For SiO2 (rutile), the task is to find the strain along [110] under uniaxial stress at which the mean nearest-neighbour distance comes to 1.805 Å, give or take 0.001 Å. The runs were done with rigid-ion Morse in LAMMPS. Keep in mind that we can only run the calculations at -1.2, 0, +1.2 and +2.4 %, so the answer has to be one of those settings.

At 0 %, the starting point, the result is 1.812 Å. The value is too high, but a single run cannot show which way the setting should change. A second run at +1.2 % gives 1.805 Å. That is close enough to 1.805 Å, so no further runs were needed.